### Crystals of three elements screened by volume per atom

The aim was to find which of 13 crystals of three elements had a volume per atom of 18.5 Å³, within 0.9 Å³. The volume per atom was calculated with r2SCAN+SOC in the unnamed code, one candidate at a time.

Each candidate was listed with its mean atomic mass, which was known beforehand.

```
candidate,structure,mean atomic mass (u)
BaPdAs,P-6m2,106.22
Ti2TaGe6,C222,79.16
RbBiTe2,P6_3/mmc,137.41
Ti2TaC3,Immm,52.12
RhIrMo6,Pm-3,108.85
La4BiSb3,Pm-3m,141.24
InCd2N,R-3m,88.41
Li2HgBi,F-43m,105.86
NaSrP,P-62m,47.19
AlCu5Hg2,I4/mmm,93.24
Ti2Nb4C3,P-3m1,55.93
V2AlC,R-3m,35.22
Sn2SeS3,R-3m,68.76
```

Earlier results for crystals of three elements had shown that those with a higher mean atomic mass mostly had a larger volume per atom. This guided the choice of candidates.

The search started with Ti2TaGe6, for which the result was 15.8 Å³.

Since the value was below the target, the search moved to a higher mean atomic mass with InCd2N, at 88.41 u, which gave 18.7 Å³.

This was the crystal that had been looked for, and the search ended.